# Finding the pressure that gives Na3InSe2 (Pmmm) a chosen volume per atom

At what pressure does the volume per atom of Na3InSe2 (Pmmm) reach 29.9 Å³, within 0.1 Å³? We answer this with calculations using PET-OMAD-S in UPET 0.3.1. Only the following settings are available for runs: 0, 0.5, 1 and 2 GPa.

The run at 0 GPa comes first and gives 31.4 Å³. At this stage the value is too high. Physics helps with the next step: pressure lowers the volume per atom. We therefore choose 0.5 GPa, which gives 30.6 Å³. The linear estimate from the last two runs is about 0.94 GPa. The nearest setting we can use is 1 GPa, and it yields 29.9 Å³. This result is close enough to the target of 29.9 Å³, and we stop here after three runs.

The following table gathers each run mentioned above, arranged in the order in which it was made.

| pressure (GPa) | volume per atom (Å³) |
|---|---|
| 0 | 31.4 |
| 0.5 | 30.6 |
| 1 | 29.9 |